For 12 crystals of 5 elements, the band gap is calculated successively with revPBE in GPAW 26.7.0 until one is found with a value of 2.8 eV, within 0.1 eV. The calculations rest on crystal structures obtained beforehand by relaxation with r2SCAN.

For all candidates, the mean atomic mass is available beforehand and appears in the table that follows.

\begin{tabular}{lr}
\hline
candidate & mean atomic mass (u) \\
\hline
Ta2WMoCN (Pm) & 111.28 \\
ZrWSn2Se4S4 (P2) & 79.72 \\
Zn4Cd2SnPbTe8 (Pm) & 114.57 \\
HfSi2Ge4SnO16 (Cm) & 37.49 \\
MgHfCdGeO6 (R3) & 48.38 \\
Sr2Pd4SbAs2P (P4mm) & 90.35 \\
Sc2TaNbN4O2 (Amm2) & 45.18 \\
MgCdSiGeO6 (R3) & 33.34 \\
Sr2AlGaSi2H2 (Pm) & 41.27 \\
Al8In2Sb2As3P5 (Cm) & 53.43 \\
ZrHfTiGeO8 (Pm) & 43.18 \\
Ta6NbSbN8O8 (P1) & 64.18 \\
\hline
\end{tabular}

For crystals of 5 elements, the band gap has been found in most cases to decrease as the mean atomic mass increases, which informs the selection of the next candidate.

Starting with Sc2TaNbN4O2, the calculated band gap amounts to 1.3 eV. The value lies below the target. The next candidate is therefore MgCdSiGeO6, with a lower mean atomic mass of 33.34 u, and its calculation yields 2.8 eV. This crystal thus satisfies the condition of the search, which ends here.